# Identifying one of the crystals that contain hafnium with a specified formation energy

Target for this search: a formation energy of -1.838 eV/atom, within 0.100 eV/atom, among 14 crystals that contain hafnium. The candidates are calculated one by one with vdW-DF in SIESTA.

The mean nearest-neighbour distance of each candidate is known from earlier calculations and is listed below.

```
candidate     structure  mean nearest-neighbour distance (Å)
HfSi2              Cmcm                               2.6027
SrHfO3           I4/mcm                               2.2177
HfSn3O8           P-42m                               2.0849
Hf2SnPbO6          Amm2                               2.1239
ScHf5             P-62m                               3.1492
CaHf2SnO6          Amm2                               2.0998
Ba2SrHfTi2O9       Cmmm                               2.1848
Zr2HfTiO8          Amm2                               2.0191
Hf2N2O           Cmc2_1                               2.0033
Zr3HfS8           P-4m2                               2.5625
ZrHf4N5          I4/mmm                               2.2863
Zr3HfO8           P-42m                               2.0841
Zr2HfSnO8         P-42m                               2.1039
HfN           rock salt                               2.2966
```

Earlier results for crystals that contain hafnium show that those with a larger mean nearest-neighbour distance mostly have a higher formation energy. This trend guides the choice of candidates here.

1. For HfSi2, the first candidate, the calculation gave -0.401 eV/atom.
2. The result exceeds the target. The next candidate is therefore SrHfO3, whose mean nearest-neighbour distance is smaller at 2.2177 Å. Its result was -3.687 eV/atom.
3. The straight line through the two latest results met the target at a mean nearest-neighbour distance of about 2.4343 Å, and Zr3HfS8, at 2.5625 Å, was the nearest candidate left. It gave -1.587 eV/atom.
4. The value lies above the target. The next calculation was for HfN, which has a smaller mean nearest-neighbour distance (2.2966 Å), and the result was -1.892 eV/atom.

The result matches the target of -1.838 eV/atom, so this is the crystal that was looked for. The search took four runs.